Using PET-OMat-S in UPET, we calculate the Debye temperature of 11 crystals of space group P2_1/m one by one until one reaches 508.5 K within 10.0 K. Known mean nearest-neighbour distance of the candidates, from earlier calculations:

```
candidate  mean nearest-neighbour distance (Å)
Ir2SiGe                                 2.4473
CoPdB2                                  1.9852
LuScBiP                                 2.7717
Ni3PdSi4                                2.3115
TiIrSi2                                 2.4426
Hf2VN3                                  2.1822
Co3NiSi2                                2.3102
Y2TiMnO6                                2.0442
Pt2SiGe                                 2.4591
HfTaNbN3                                2.1956
Cu3Ag3Sn2                               2.6919
```

For crystals of space group P2_1/m, earlier results link a larger mean nearest-neighbour distance mostly to a lower Debye temperature. The next candidate is chosen accordingly.

The first candidate is Ir2SiGe, with a Debye temperature of 321.6 K. The value falls short, so we choose a smaller mean nearest-neighbour distance. Hf2VN3, with 2.1822 Å, gives 510.3 K. The target of 508.5 K is met, and the search ends with this crystal.